The question is at which share of P replaced by C the Debye temperature of MoP (WC type) reaches 594.46 K, to within 10.00 K. Calculations with UPET at the PET-OMAD-S level are used to answer it. Calculations are, however, available only at 0, 33.3, 66.7 and 100 %, so the answer must be drawn from these settings alone.

The calculation at 66.7 % returns 658.23 K.

This is too high, and a single run does not show in which direction to proceed, so a second run is made at 0 %. It gives 531.00 K.

A straight line through the last two runs reaches the target at about 33 %. The nearest available setting is 33.3 %, which gives 587.60 K.

This agrees with the target of 594.46 K to within the tolerance, and the search ends after three runs.